At which biaxial strain in the plane normal to [111] does the energy above the undeformed crystal of BeS (zinc blende) come to 5.7 meV/atom, within 0.6 meV/atom? Runs with r2SCAN in the unnamed plane-wave code were made to find out. No runs were possible between or beyond the listed settings, which were +0.42, +0.83, +1.25, +1.67, +2.08 and +2.5 %.

The search began at +0.83 %, which gave 1.5 meV/atom. So far the value had been too low. It is known that the energy rises as the crystal is deformed further. On that basis +2.08 % was chosen next, and it gave 8.9 meV/atom. The runs at +0.83 % and +2.08 % lay on either side of the target, so +1.67 % came next, with 5.8 meV/atom. This was close enough to 5.7 meV/atom, and the search was closed after three runs.

The following table lists the runs in the order they were made.

```
strain (%)  energy above the undeformed crystal (meV/atom)
0.83                                                   1.5
2.08                                                   8.9
1.67                                                   5.8
```